Suppose we need Si2GeC (P3m1) with a volume per atom of 14.354 Å³, within 0.100 Å³. Which pressure achieves this? Calculations with PBE in CP2K will tell. Calculations are available only at the following settings: 0, 4, 8 and 12 GPa.

We begin at 0 GPa and obtain 15.572 Å³. The value so far is too high. Because pressure lowers the volume per atom, the next setting should lie on the side this indicates, so we try 8 GPa. It gives 14.389 Å³. With 14.389 Å³ at 8 GPa, the target is met. In total, two runs were needed.